### Finding the biaxial strain in the (10-10) plane that gives FePd (R-3m) the density we want

You wanted to know at which biaxial strain in the (10-10) plane FePd (R-3m) has a density of 9.76 g/cm³, to within 0.02 g/cm³. I ran PET-OMat-S in UPET at several settings to find out. Runs are possible at -3, -2, -1 and 0 % and at no setting in between.

I started at −2 %, which gave 9.90 g/cm³. With the current value too high, and given that stretching a crystal usually lowers its density, the sensible next step was 0 %. It produced 9.70 g/cm³. Drawing a straight line through the last two results puts the target near −0.6 %, so I went to the closest setting, −1 %, and got 9.80 g/cm³. Neither of the adjacent settings −1 % and 0 % gets within the tolerance, although 9.76 g/cm³ lies between what they give. The best of them is −1 %, with 9.80 g/cm³. By linear interpolation the target would be reached at about −0.6 %, which is not one of the available settings.